This entry determines, by calculations with PBEsol in Quantum ESPRESSO 7.5, the biaxial strain in the (0001) plane that brings the mean nearest-neighbour distance of Y2Se2S (P-6m2) to 2.7376 Å within 0.0020 Å. The settings open to calculation are restricted to -1, 0, +1 and +2 %.

The initial run is made at −1 % and gives 2.7238 Å. The search has so far produced a value that is too low. Because stretching a crystal usually moves its atoms apart, it proceeds to +1 %, where the result is 2.7503 Å.

Drawing a straight line through the two latest results gives roughly 0.0 %. The run is made at 0 %, the nearest available, and returns 2.7371 Å. The search concludes at 0 %, where the value of 2.7371 Å satisfies the target of 2.7376 Å, after three runs.